## Finding a crystal with a given maximum zone-centre phonon frequency without LO shift among crystals that contain aluminium

Goal: among 16 crystals that contain aluminium, a crystal with a maximum zone-centre phonon frequency without LO shift of 696 cm⁻¹ (within 40 cm⁻¹). Each candidate was run singly with PET-OMAD-S in UPET 0.3.1. Known from previous calculations, the volume per atom of the candidates was as follows.

| candidate | structure | volume per atom (Å³) |
|---|---|---|
| AlMoN2 | R-3m | 8.97 |
| Al2Ga4As3P3 | P3m1 | 21.46 |
| Ti2Al5W | P4/mmm | 15.38 |
| AlGaHgTe4 | I-4 | 31.49 |
| TiAl3 | I4/mmm | 15.60 |
| Ta2AlCu | Pmmm | 15.44 |
| YScAlN3 | Cm | 11.25 |
| Al2Ga2SbAs3 | Pm | 24.18 |
| SrAlSnH | P3m1 | 21.41 |
| Al4CuPt | R-3m | 16.40 |
| Al6As5P | P3m1 | 22.47 |
| AlIn3Sb2As2 | Pm | 29.87 |
| LaSc2AlN4 | P2/m | 12.47 |
| TiAl7Rh3W | P312 | 14.63 |
| AlTl5Bi6 | I4/mmm | 28.98 |
| AlB5Sb2N4 | Cm | 13.64 |

The next candidate was chosen using earlier results for crystals that contain aluminium, in which a larger volume per atom mostly came with a lower maximum zone-centre phonon frequency without LO shift.

The first crystal calculated was TiAl7Rh3W, with a result of 375 cm⁻¹. To bring the value up toward the target, a smaller volume per atom was tried: AlMoN2, at 8.97 Å³, which gave 776 cm⁻¹. A linear estimate gave a volume per atom of about 10.10 Å³ for the target. Among the remaining crystals, YScAlN3 (11.25 Å³) came nearest. It gave 671 cm⁻¹. The value fell within the tolerance, so the search ended with this crystal.